At which share of Se replaced by S does the ionisation energy of MoSe2 (single layer) come to 5.56 eV, within 0.04 eV? The search answers this with PBE calculations in GPAW 26.7.0. Calculations are available only at 0, 33.3, 66.7 and 100 %.

The starting point is 33.3 %. There the value is 5.49 eV. The result is too low. A single run cannot show the direction. The next run is at 66.7 %, and it gives 5.69 eV. The search ends without a match. The results for the adjacent settings 33.3 % and 66.7 % bracket the target of 5.56 eV. Both miss the tolerance. The nearer result is 5.49 eV, from 33.3 %. A straight line between them crosses the target at about 45 %.